This section follows a search for the strain along [11-20] under uniaxial stress that brings the transverse strain of Sc4InN5 (R-3m) to −0.30 %, with a tolerance of 0.03 %, based on r2SCAN runs in VASP. Runs are available at -1.5, -0.75, +0.75 and +1.5 % and at no other settings, which means the setting in question can only be one of these.

The search begins at +0.75 %, where the result is −0.14 %. It is known that a crystal that is stretched in one direction usually shrinks across it. With the current value too high, this pointed the search toward +1.5 %, and the run there gave −0.29 %. That is close enough to −0.30 % to fall within the tolerance, and no further runs were needed.